Which of the crystals with the spinel structure that contain oxygen reaches the wanted lattice parameter a

Which of 12 crystals with the spinel structure that contain oxygen has a lattice parameter a of 8.229 Å, within 0.050 Å? The candidates were calculated one at a time with PET-OMat-S in UPET 0.3.1 to answer this. Each candidate's mean atomic mass, available before the search, appears in the table below.

<table>
<tr><th>candidate</th><th>mean atomic mass (u)</th></tr>
<tr><td>LiCo2O4</td><td>27</td></tr>
<tr><td>Al2PdO4</td><td>32</td></tr>
<tr><td>AlRu2O4</td><td>42</td></tr>
<tr><td>AlCo2O4</td><td>30</td></tr>
<tr><td>Rb2WO4</td><td>60</td></tr>
<tr><td>Co2CuO4</td><td>35</td></tr>
<tr><td>ZrFe2O4</td><td>38</td></tr>
<tr><td>Ag2MoO4</td><td>54</td></tr>
<tr><td>HfFe2O4</td><td>51</td></tr>
<tr><td>MnIn2O4</td><td>50</td></tr>
<tr><td>MgAl2O4</td><td>20</td></tr>
<tr><td>TiFe2O4</td><td>32</td></tr>
</table>

Since earlier results for crystals with the spinel structure that contain oxygen mostly pair a higher mean atomic mass with a larger lattice parameter a, candidates were chosen with this in mind.

1. The first candidate is ZrFe2O4, whose lattice parameter a comes out as 8.892 Å.
2. Being too high, the result leads to LiCo2O4, a candidate with a lower mean atomic mass of 27 u. Its calculation gives 8.038 Å.
3. From a straight line through the last two results, the target should lie at a mean atomic mass of about 29 u. Among the remaining crystals, AlCo2O4, at 30 u, is closest and gives 8.253 Å.

This is the crystal that was sought, and the search ends here.